The aim is to find, among 14 crystals that contain aluminium, one whose minimum direct gap is 5.22 eV within 0.20 eV. Candidates are done one at a time, with PBEsol in VASP 6.6.1. For each candidate, the mean nearest-neighbour distance is already known from earlier calculations. The values follow.

```json
[
  {"candidate": "Al4GaSb5 (Cm)", "mean nearest-neighbour distance (Å)": 2.66},
  {"candidate": "LaAlCu2O4 (C2/m)", "mean nearest-neighbour distance (Å)": 1.89},
  {"candidate": "AlIn3AsP3 (P3m1)", "mean nearest-neighbour distance (Å)": 2.49},
  {"candidate": "LaMgAlO4 (Aem2)", "mean nearest-neighbour distance (Å)": 1.90},
  {"candidate": "KAl2AgF8 (Cmmm)", "mean nearest-neighbour distance (Å)": 1.96},
  {"candidate": "Al3Ga2P5 (R3m)", "mean nearest-neighbour distance (Å)": 2.36},
  {"candidate": "Al2O3 (Ia-3)", "mean nearest-neighbour distance (Å)": 1.86},
  {"candidate": "Al2GaSb3 (Cm)", "mean nearest-neighbour distance (Å)": 2.66},
  {"candidate": "Al2O3 (Cmcm)", "mean nearest-neighbour distance (Å)": 1.87},
  {"candidate": "Al8AsP7 (Cm)", "mean nearest-neighbour distance (Å)": 2.32},
  {"candidate": "ScAlO3 (R-3c)", "mean nearest-neighbour distance (Å)": 1.91},
  {"candidate": "Y2AlN3 (P6_3mc)", "mean nearest-neighbour distance (Å)": 2.06},
  {"candidate": "AlInAg2Se4 (I-4)", "mean nearest-neighbour distance (Å)": 2.48},
  {"candidate": "Al5As4P (Cm)", "mean nearest-neighbour distance (Å)": 2.42}
]
```

In crystals that contain aluminium, mean nearest-neighbour distance and minimum direct gap mostly move in opposite directions, according to earlier results. So a larger mean nearest-neighbour distance points to a smaller minimum direct gap. This guides the choice.

The first candidate is Al8AsP7. Its minimum direct gap comes out at 0.56 eV. This is below the target. A candidate with a smaller mean nearest-neighbour distance is needed, and Al2O3 (Ia-3) (1.86 Å) is chosen. It gives 5.33 eV. This is the crystal sought. The search took two runs.